# Selection by density of states near the Fermi level within a set of crystals that contain aluminium

The question is which of 11 crystals that contain aluminium has a density of states near the Fermi level of 0.376 states/eV per atom, within 0.040 states/eV per atom. The density of states near the Fermi level is calculated one candidate at a time with r2SCAN+D3(BJ) in VASP 6.6.1.

The candidates and their mean nearest-neighbour distances, known from earlier calculations, are shown in the table below.

```
candidate                   mean nearest-neighbour distance (Å)
AlB3SbN3 (Pmm2)                                           1.585
LaAlSe3 (cubic perovskite)                                2.647
AlSb (I-4m2)                                              2.813
AlIn (zinc blende)                                        2.702
NbAlTe2Se2 (P-6m2)                                        2.684
AlSb (R-3m)                                               2.793
La3Al (Cu3Au type)                                        3.497
NbAlAs2Br2 (P2/m)                                         2.593
SrAl4 (I4/mmm)                                            2.782
BaAl2AuGe (I4mm)                                          2.743
Al2TeSe2 (R-3m)                                           2.557
```

Earlier results indicate a rule for crystals that contain aluminium. Those with a larger mean nearest-neighbour distance mostly show a higher density of states near the Fermi level. The search relies on this rule.

The calculation for SrAl4 comes first. It yields 0.221 states/eV per atom. This is too low. A crystal with a larger mean nearest-neighbour distance is next: AlSb (I-4m2), with 2.813 Å. It gives 0.355 states/eV per atom. This crystal meets the requirement. The search ends after two runs.